Finding the biaxial strain in the (0001) plane that gives ZrSn3Se4S4 (P3m1) its target effective electron mass

For ZrSn3Se4S4 (P3m1), we are looking for the biaxial strain in the (0001) plane that gives an effective electron mass of 0.554 mₑ within 0.004 mₑ. Each run is an LAK calculation in VASP. Before these calculations, we relaxed all structures with PBE+D3(BJ). For now, the set of settings we can run is limited to -1.2, 0, +1.2 and +2.4 %.

Starting from -1.2 %, we get 0.496 mₑ. A value that is too low from the very end of the range narrows things down to one side. Our next run therefore used 0 %, and it returned 0.527 mₑ. A linear estimate from the last two runs points to about +1.0 %. The nearest available setting is +1.2 %, and it gives 0.557 mₑ. This is close enough to the target of 0.554 mₑ, and we stop after three runs.